We look for the pressure that brings the volume per atom of HfTe2 (CdI2 type) to 29.561 Å³, to within 0.080 Å³, calculating with r2SCAN+D3(BJ) in VASP 6.6.1. Calculations were possible only at 0, 0.5, 1 and 1.5 GPa.

The search begins at 0 GPa, with a result of 30.692 Å³. The value so far is too high. Since pressure lowers the volume per atom, the next setting should lie on the side that corrects this, so we try 0.5 GPa, which gives 30.111 Å³.

The straight line through the last two points meets the target at roughly 0.97 GPa. At 1 GPa, the closest available setting, the result is 29.592 Å³. The result is within the tolerance, so the search is complete after three runs in total.

All of the runs described above are gathered in the table that follows, in the order they were made.

| pressure (GPa) | volume per atom (Å³) |
|---|---|
| 0 | 30.692 |
| 0.5 | 30.111 |
| 1 | 29.592 |